Finding a crystal with a wanted elastic constant C33 among crystals of space group P4/mmm

Goal of this workflow: among 11 crystals of space group P4/mmm, find one whose elastic constant C33 is within 10 GPa of 703 GPa. The candidates are calculated one at a time in MACE 0.3.16 at the MACE-MPA-0 level. Earlier calculations give the volume per atom of all candidates, collected in the following table.

| candidate | volume per atom (Å³) |
|---|---|
| TaWC2 | 10.8 |
| TaAl5Rh4 | 14.1 |
| Co3NiCu4 | 11.5 |
| Nb3Co2Cu | 14.6 |
| LuBi2ClO4 | 16.9 |
| Hf2NiIr | 17.0 |
| Fe6CoNi5 | 11.4 |
| CsBaI2Cl | 56.9 |
| Co2NiPt | 12.3 |
| Co2AgW | 13.4 |
| SrCdO2 | 15.6 |

Among crystals of space group P4/mmm, a larger volume per atom has mostly gone with a lower elastic constant C33 in earlier results, and the search uses this to choose candidates.

First up is TaAl5Rh4. The calculation gives an elastic constant C33 of 264 GPa. Too low, so we pick a candidate with a smaller volume per atom. TaWC2 has 10.8 Å³ and gives 700 GPa. That matches 703 GPa within the tolerance, so this crystal is the one, found after two runs.